At which thickness of a film with (11-20) faces does HfSiC2 (R3m) reach a surface energy of 1.692 J/m², within 0.020 J/m²? We answer that by running r2SCAN calculations in VASP. The runs are limited to 5, 6.6, 8.3 and 9.9 Å, with nothing in between.

The first run, at 5 Å, gives 1.941 J/m². Here the first run already used the outermost setting and landed too high. With only one side left to try, we take 6.6 Å, and the result is 1.693 J/m². So we're within the tolerance, and that ends the search.